The question is which of 13 crystals of space group I-42m has a minimum direct gap of 1.071 eV, within 0.100 eV. The minimum direct gap is calculated for one candidate at a time with LDA in VASP. For each candidate, the table below gives the mean nearest-neighbour distance obtained in previous calculations.

| candidate | mean nearest-neighbour distance (Å) |
|---|---|
| NaAg2PS4 | 2.2441 |
| BaCaTi2O6 | 2.0756 |
| LuYAl2O6 | 1.9386 |
| CaTi2PbO6 | 2.0501 |
| Si7Ge | 2.3473 |
| Mg2GaAgTe4 | 2.6620 |
| MgCd2HgSe4 | 2.5725 |
| Zn2GeS4 | 2.2424 |
| ZrZnCu2S4 | 2.2828 |
| TiCu4S4 | 2.2617 |
| ScAl2BiO6 | 1.9511 |
| SrLi2GeS4 | 2.3613 |
| LuScAl2O6 | 1.9132 |

Earlier results for crystals of space group I-42m show that those with a larger mean nearest-neighbour distance mostly have a smaller minimum direct gap. This guides the choice of the next candidate.

The search begins with TiCu4S4. Its minimum direct gap is 1.741 eV. Too high a result calls for a larger mean nearest-neighbour distance. The candidate Si7Ge, at 2.3473 Å, gives 0.539 eV. By a linear estimate, the target corresponds to a mean nearest-neighbour distance of about 2.3094 Å. The candidate nearest to this, ZrZnCu2S4 at 2.2828 Å, yields 1.069 eV. The crystal sought has thereby been found, after three runs in total.